Which of 14 crystals that contain titanium has an electronic permittivity of 5.74, within 0.08? The electronic permittivity is calculated with PBE in VASP, one candidate at a time. Earlier calculations have given the minimum direct gap for every candidate. These values are collected below.

| candidate | structure | minimum direct gap (eV) |
|---|---|---|
| HfTiO4 | Pnc2 | 3.10 |
| Sr2TiO4 | I4/mmm | 2.14 |
| Sr2HfTiO6 | I4/m | 2.67 |
| BaTiSO2 | Pmm2 | 1.45 |
| TiSnO4 | Pmn2_1 | 1.70 |
| LaTiTaO6 | P312 | 3.52 |
| TiSiO4 | Pnc2 | 2.65 |
| PbTiO3 | Amm2 | 2.61 |
| TiGeO4 | Pmn2_1 | 1.56 |
| SrTiO3 | I4/mcm | 1.88 |
| TiO2 | P3_121 | 3.40 |
| BaSrHfTiO6 | Pmm2 | 2.54 |
| Y2Ti2O7 | Fd-3m | 2.80 |
| SrTi2PbO6 | Fm-3m | 1.88 |

For crystals that contain titanium, a lower electronic permittivity has mostly been found together with a larger minimum direct gap in earlier results, and candidates are chosen on this basis.

1. The first candidate is SrTi2PbO6, and its electronic permittivity comes out as 7.45.
2. The value exceeds the target. Next, HfTiO4 is chosen for its larger minimum direct gap (3.10 eV), and 5.70 is obtained.

The target, 5.74, is met by this crystal, which is therefore the one sought.